Out of 11 crystals of space group Cmc2_1 that contain oxygen, we look for a crystal whose maximum zone-centre phonon frequency without LO shift comes to 1034 cm⁻¹, allowing 10 cm⁻¹. Its maximum zone-centre phonon frequency without LO shift is computed candidate by candidate with r2SCAN in the unnamed code. Before the search begins, it helps to recall the mean nearest-neighbour distance of each candidate, which earlier calculations have already provided. These values are given in the following table.

```json
[
  {"candidate": "Si2N2O", "mean nearest-neighbour distance (Å)": 1.66},
  {"candidate": "Li2PNO2", "mean nearest-neighbour distance (Å)": 1.70},
  {"candidate": "MgZrTiO5", "mean nearest-neighbour distance (Å)": 1.95},
  {"candidate": "Ge2N2O", "mean nearest-neighbour distance (Å)": 1.78},
  {"candidate": "LaTaO4", "mean nearest-neighbour distance (Å)": 2.02},
  {"candidate": "Li2SiO3", "mean nearest-neighbour distance (Å)": 1.72},
  {"candidate": "YTaO4", "mean nearest-neighbour distance (Å)": 2.00},
  {"candidate": "MgZn2O3", "mean nearest-neighbour distance (Å)": 1.97},
  {"candidate": "Li2GeO3", "mean nearest-neighbour distance (Å)": 1.80},
  {"candidate": "Ti2N2O", "mean nearest-neighbour distance (Å)": 1.85},
  {"candidate": "LuTaO4", "mean nearest-neighbour distance (Å)": 1.99}
]
```

Earlier results for crystals of space group Cmc2_1 that contain oxygen show that those with a larger mean nearest-neighbour distance mostly have a lower maximum zone-centre phonon frequency without LO shift. This trend guides the choice of which candidate to try next.

The search begins with Li2PNO2, which yields 1109 cm⁻¹. Because the last value is too high, the next candidate should have a larger mean nearest-neighbour distance. Ge2N2O, at 1.78 Å, is chosen and yields 913 cm⁻¹. Drawing a straight line through the two latest results, we expect the target near a mean nearest-neighbour distance of 1.73 Å. The closest remaining candidate is Li2SiO3 (1.72 Å), which yields 1036 cm⁻¹. This is within the tolerance around the target of 1034 cm⁻¹, so the crystal sought has been found.